### Finding a crystal with a chosen effective electron mass among crystals that contain sodium

Which of these 10 crystals that contain sodium has an effective electron mass of 0.325 mₑ, to within 0.006 mₑ? To find out, we calculate the effective electron mass for one candidate at a time, using PBEsol in ABINIT.

For each candidate, the band gap is already known from earlier calculations. The table that follows lists them.

```
candidate            band gap (eV)
NaLu2AgO4 (I-4m2)            0.347
NaLiSi4N6 (Cm)               4.527
Na2SnO3 (Cmcm)               1.981
NaLiTa2O6 (Amm2)             2.606
BaNaNbSnO6 (F-43m)           3.295
NaTa2AgO6 (Amm2)             2.199
Na3LiAl4O8 (C2)              3.845
KNaTa2O6 (Amm2)              2.242
Rb3NaLi4O4 (Pm)              2.280
Na2O (antifluorite)          1.971
```

Let us use what is already known about crystals that contain sodium. For these crystals, earlier results show that a larger band gap mostly comes with a larger effective electron mass, and this helps us decide which candidate to try. The first candidate is KNaTa2O6. Its effective electron mass comes out as 0.395 mₑ. Since the value exceeds the target, the next candidate should have a smaller band gap. The calculation for NaLu2AgO4, whose band gap is 0.347 eV, gives 0.308 mₑ. Since the value is too low, a crystal with a larger band gap is chosen next. This is Na2O, with 1.971 eV, and it gives 0.321 mₑ. This lies close enough to 0.325 mₑ, so the search ends with this crystal after three runs.